This entry searches 12 crystals of space group Pm-3m for one with a longitudinal speed of sound of 5.4 km/s, within 0.2 km/s. Each candidate is calculated in turn with PBEsol in GPAW.

From earlier calculations, the candidates have the following values of mean nearest-neighbour distance.

\begin{tabular}{lr}
\hline
candidate & mean nearest-neighbour distance (Å) \\
\hline
Ba3PbO & 2.944 \\
ScAl3N4 & 2.095 \\
Cd3SnS4 & 2.733 \\
Ca3PbO & 2.602 \\
K3NaH4 & 2.710 \\
Ca4Se3O & 2.844 \\
Ge4Te3S & 2.889 \\
Ca4Se3S & 2.910 \\
Ca3ZnO4 & 2.333 \\
Sr3BiAs & 3.140 \\
Sr3PbO & 2.774 \\
Ti3InC & 2.273 \\
\hline
\end{tabular}

For crystals of space group Pm-3m, earlier results point to a simple pattern: the mean nearest-neighbour distance and the longitudinal speed of sound tend to move in opposite directions. A larger mean nearest-neighbour distance mostly means a lower longitudinal speed of sound, and the choice follows from that. First up is Sr3BiAs, with a result of 3.5 km/s. The value falls short, so the search turns to Ca4Se3O, whose mean nearest-neighbour distance is smaller at 2.844 Å. Its result is 5.4 km/s. That matches 5.4 km/s within the tolerance, so this crystal is the one sought, found after two runs.